**A chosen ionisation energy sought among sheets that contain magnesium**

Sought among 10 sheets that contain magnesium: an ionisation energy of 2.0 eV, within 0.1 eV. Candidates are calculated one at a time with r2SCAN in VASP 6.6.1.

Earlier calculations give the band gap of each candidate:

| candidate | band gap (eV) |
|---|---|
| MgI2 | 4.273 |
| Mg2Br3Cl | 4.295 |
| CaMg2Cl6 | 6.222 |
| CaMg4ZnCl12 | 5.585 |
| MgH2O2 | 4.047 |
| MgGeBr6 | 2.040 |
| MgMnH4O4 | 1.041 |
| MgO | 3.535 |
| Mg2ZnCl6 | 5.591 |
| Mg3SiPb2Cl18 | 2.018 |

Previous results for sheets that contain magnesium mostly pair a larger band gap with a higher ionisation energy, and candidates are chosen accordingly.

For MgI2, the first candidate, ionisation energy is 6.8 eV. Above the target, so a smaller band gap is tried next. MgMnH4O4, at 1.041 eV, gives 2.0 eV. Close enough to 2.0 eV, so this is the crystal sought.